Among 16 crystals that contain arsenic, which one reaches a Debye temperature of 338.45 K, within 10.00 K? We calculate the Debye temperature with PBE in VASP, candidate by candidate. Each candidate's mean atomic mass is known in advance, as follows:

```json
[
  {"candidate": "Ga3As2P (I-4m2)", "mean atomic mass (u)": 65.0},
  {"candidate": "Cs3KAg2As2 (Pm)", "mean atomic mass (u)": 100.4},
  {"candidate": "Ga3As2N (P3m1)", "mean atomic mass (u)": 62.2},
  {"candidate": "Al3As2P (I-4m2)", "mean atomic mass (u)": 43.6},
  {"candidate": "LiZnAs (half-Heusler)", "mean atomic mass (u)": 49.1},
  {"candidate": "Al3AsN2 (P3m1)", "mean atomic mass (u)": 30.6},
  {"candidate": "Al2In2SbAs2P (Pmm2)", "mean atomic mass (u)": 73.3},
  {"candidate": "B6Sb3As2P (P31m)", "mean atomic mass (u)": 50.9},
  {"candidate": "Mo2AsP (Pmn2_1)", "mean atomic mass (u)": 74.4},
  {"candidate": "Ga2SbAs (P-4m2)", "mean atomic mass (u)": 84.0},
  {"candidate": "Li2PbAsN (P4/mmm)", "mean atomic mass (u)": 62.0},
  {"candidate": "PbSbAsO6 (P312)", "mean atomic mass (u)": 55.5},
  {"candidate": "AlGa4InAs6 (C222)", "mean atomic mass (u)": 72.5},
  {"candidate": "AlGa4As5 (R3m)", "mean atomic mass (u)": 68.0},
  {"candidate": "In2BAs3 (P3m1)", "mean atomic mass (u)": 77.5},
  {"candidate": "Ga3AsP2 (I-4m2)", "mean atomic mass (u)": 57.7}
]
```

We know something from earlier results. In crystals that contain arsenic, the Debye temperature is mostly lower when the mean atomic mass is higher. The search uses this.

We start with Cs3KAg2As2. The result is 113.44 K. Too low. The next choice is Ga3As2P, whose mean atomic mass is lower, at 65.0 u. Its result is 354.01 K. Drawing a straight line through the last two results gives about 67.3 u for the mean atomic mass. Of those left, AlGa4As5 (68.0 u) is nearest: 334.71 K. This is the crystal we were looking for. Its result matches the target, 338.45 K.